# Locating a crystal with a specified volume per atom among crystals that contain niobium

This search aimed to find, among 9 crystals that contain niobium, one whose volume per atom came within 0.3 Å³ of 13.0 Å³. Each candidate was calculated in turn with PBEsol using Quantum ESPRESSO.

The mean atomic mass of each candidate was already known and is listed in the following table.

```
candidate   structure  mean atomic mass (u)
TaNbB2           Amm2                 73.87
HfNb3N4          R-3m                 64.15
Ti2NbN3          Immm                 38.44
YNbN2            P3m1                 52.46
Nb3AlPtMo3       Pmm2                 98.58
Ta3Nb3Sn2        Pmm2                132.37
HfTiNbN3         I4mm                 60.21
ZrTiNb          P-6m2                 77.33
Nb3CN2          P-3m1                 53.12
```

For crystals that contain niobium, a higher mean atomic mass had mostly coincided with a larger volume per atom in earlier results, so candidates were selected with this in mind.

The search began with HfNb3N4, which gave 10.7 Å³. This was too low, so a crystal with a higher mean atomic mass was tried next: ZrTiNb, with a mean atomic mass of 77.33 u. It gave 18.6 Å³. The last two results, joined by a straight line, pointed to a mean atomic mass of about 67.99 u. The nearest remaining candidate, TaNbB2 with 73.87 u, gave 11.1 Å³. The closest value obtained was 11.1 Å³, for TaNbB2. The results up to that point, read together with the rule used to choose candidates, indicated that the wanted crystal would have a mean atomic mass between 73.87 u and 77.33 u. Because no remaining candidate had a mean atomic mass within that range, the search was concluded after three runs without a match.